Search for the biaxial strain in the (001) plane at which ReSeS (P-1) reaches a given mean nearest-neighbour distance

Task: find the biaxial strain in the (001) plane at which the mean nearest-neighbour distance of ReSeS (P-1) reaches 2.414 Å, within 0.001 Å. Each run calculates the mean nearest-neighbour distance with PBE+D3(BJ) in VASP. Only the settings -2, -1, 0, +1 and +2 % are available for runs.

The search starts at +2 % with a result of 2.422 Å. With the value too high, the search moves toward +1 % because stretching a crystal usually moves its atoms apart. That run gives 2.418 Å. From a straight line through the last two results, the target lies near 0.0 %. At 0 %, the closest available setting, the result is 2.414 Å. With this result inside the tolerance, the search for 2.414 Å is complete.

For reference, the runs described above are listed below in the order they were carried out.

| strain (%) | mean nearest-neighbour distance (Å) |
|---|---|
| 2 | 2.422 |
| 1 | 2.418 |
| 0 | 2.414 |